Goal: find, among 11 crystals with the bcc structure, a crystal whose elastic constant C12 is 120.7 GPa give or take 5.0 GPa. Method: PET-OMAD-S, code: UPET, one crystal per run. The following table collects the volume per atom of the candidates from earlier calculations.

```
candidate  volume per atom (Å³)
Bi                        29.88
V                         12.94
Zr                        21.77
Nb                        17.54
Ta                        17.66
K                         70.58
Li                        20.24
Tl                        28.49
Rb                        84.44
Ca                        40.05
In                        25.83
```

To pick candidates we lean on earlier results for crystals with the bcc structure: those with a larger volume per atom mostly have a lower elastic constant C12. For Rb, the first candidate, the elastic constant C12 is 4.3 GPa. That is too low, so next we take a crystal with a smaller volume per atom: Ca, whose volume per atom is 40.05 Å³. It gives 16.0 GPa. To bring the value up we choose a smaller volume per atom: V has 12.94 Å³ and gives 136.2 GPa. A straight line through the last two results puts the target at a volume per atom of about 16.44 Å³. Of the candidates left, Nb comes nearest (17.54 Å³), and it gives 123.0 GPa. This is close enough to the target of 120.7 GPa, and the search ends with this crystal after four runs.